The question addressed here is at which biaxial strain in the (0001) plane the density of AlBPN (P3m1) equals 2.974 g/cm³ to within 0.010 g/cm³. Calculations with LDA in CP2K 2026.2 are used to answer it. The available runs are restricted to the settings -2, -1, 0, +1 and +2 %.

The search starts at 0 %, where the result is 3.079 g/cm³. It is known that stretching a crystal usually lowers its density. With the present value too high, the appropriate next setting is +2 %, and it gives 2.975 g/cm³. This lies within the tolerance, and the search is complete after two runs.